In search of the right strain along [111] under uniaxial stress: the mean nearest-neighbour distance of EuS (rock salt)

Calculations with PBE, performed in VASP, are used to locate the strain along [111] under uniaxial stress at which EuS (rock salt) has a mean nearest-neighbour distance of 2.922 Å, within 0.001 Å. Within this study, a crystal can be computed at -1.6, -0.8, 0, +0.8 and +1.6 % only.

A first calculation at 0 % yields 2.918 Å.

It is well established that stretching a crystal usually moves its atoms apart. As the current result was too low, the setting +1.6 % was the sensible next choice, and it returned 2.925 Å.

A straight line through the last two runs reaches the target at about +0.91 %. The nearest available setting is +0.8 %, which gives 2.922 Å.

This meets the target within the tolerance, and three runs were needed in all.

Taken together, the runs described above are set out in the table that follows, in chronological order.

```
strain (%)	mean nearest-neighbour distance (Å)
0	2.918
1.6	2.925
0.8	2.922
```